The question is at which share of Sb replaced by P the formation energy of In4Sb3As (Amm2) reaches −0.0533 eV/atom, within 0.0050 eV/atom. We answer it with PET-OMat-S+D3(BJ) calculations in UPET. Runs exist for 0, 33.3, 66.7 and 100 %. Those are the only settings we can pick from.

The first run, at 66.7 %, gives −0.1082 eV/atom. We're below the target, and from one run we can't see which way to go. The next run, at 100 %, gives −0.1765 eV/atom. A linear estimate from the last two points puts the target near 40 %. So we go to 33.3 %, the closest available setting, and get −0.0648 eV/atom. That went the right way without reaching the target. Going further, to 0 %, gives −0.0520 eV/atom. This is close enough to the target of −0.0533 eV/atom, and we can stop. If we interpolate between the runs, exactly −0.0533 eV/atom would come at about 3.4 %.